Out of 11 films with (11-20) faces that contain phosphorus, we look for a crystal whose surface energy comes to 0.690 J/m², allowing 0.020 J/m². Its surface energy is computed candidate by candidate with MACE-MPA-0+D3(BJ) in MACE 0.3.16. From earlier calculations, we know the mean nearest-neighbour distance of each candidate. The values are collected in the table below.

```
candidate           crystal structure    film  mean nearest-neighbour distance (Å)
AsP(11-20)                        R3m  16.3 Å                               2.3526
Cd2PCl(11-20)                    P3m1   6.5 Å                               2.5307
In3AsP2(11-20)                   P3m1   6.2 Å                               2.5444
In5As3P2(11-20)                   R3m   8.5 Å                               2.5802
Ga4InP5(11-20)                    R3m   7.8 Å                               2.3522
InP(11-20)                   wurtzite   4.2 Å                               2.4896
AlP(11-20)                   wurtzite   9.6 Å                               2.3223
In5Sb2AsP2(11-20)                 R3m   4.4 Å                               2.6040
Ga2In3As3P2(11-20)                R3m   6.3 Å                               2.4604
Al2GaAsP2(11-20)                 P3m1   3.9 Å                               2.3282
Al5As3P2(11-20)                   R3m   4.0 Å                               2.3634
```

Since earlier results for films with (11-20) faces that contain phosphorus show that a larger mean nearest-neighbour distance mostly goes with a lower surface energy, the mean nearest-neighbour distance of each candidate serves as a guide in choosing which one to try.

1. The search begins with Al2GaAsP2(11-20), which yields 0.919 J/m².
2. Being above the target, the result points toward a larger mean nearest-neighbour distance, so we calculate Ga2In3As3P2(11-20) (2.4604 Å) and find 0.707 J/m².

This is within the tolerance around the target of 0.690 J/m², so the crystal sought has been found.